# Finding a crystal with a target change in volume per atom among point defects in crystals that contain barium

This search runs through 12 point defects in crystals that contain barium, one r2SCAN calculation in VASP 6.6.1 at a time, until a change in volume per atom of -1.37 %, within 0.10 %, turns up.

From earlier calculations, the distance to the site's neighbours of each candidate is known. The values are as follows.

```
candidate,crystal structure,defect,mean distance to neighbours (Å)
BaTiO3,P4mm,12.5% Mg,2.1117
BaPd2As2,P4/mmm,25% K,3.5377
BaFe2As2,I4/mmm,"La-doped, cell of 25 atoms",3.6451
BaMoO3,cubic perovskite,8.33% N,1.8950
BaAgAs,P6_3/mmc,"Si-doped, cell of 24 atoms",2.5429
BaSrZrGeO6,F-43m,"La-doped, cell of 40 atoms",2.7601
BaRh2As2,I4/mmm,10% Ru,2.4106
BaZnSO,Cmcm,25% In,2.1414
BaF2,fluorite,"La-doped, cell of 24 atoms",2.4434
BaAlBO3F2,P-62c,25% La,2.8261
BaSrTi2O6,P4mm,16.7% N,1.9688
BaMg2Bi2,P-3m1,25% Sn,2.9533
```

Earlier results for point defects in crystals that contain barium show that those with a larger distance to the site's neighbours mostly have a smaller change in volume per atom. This trend guides the choice of candidates. The first candidate is BaTiO3 with 12.5% Mg, and its change in volume per atom comes out at 0.92 %. To bring the value down, we try BaAlBO3F2 with 25% La, with a distance to the site's neighbours of 2.8261 Å, which is larger. It returns -1.41 %. After two runs, BaAlBO3F2 with 25% La delivers -1.41 % and meets the target.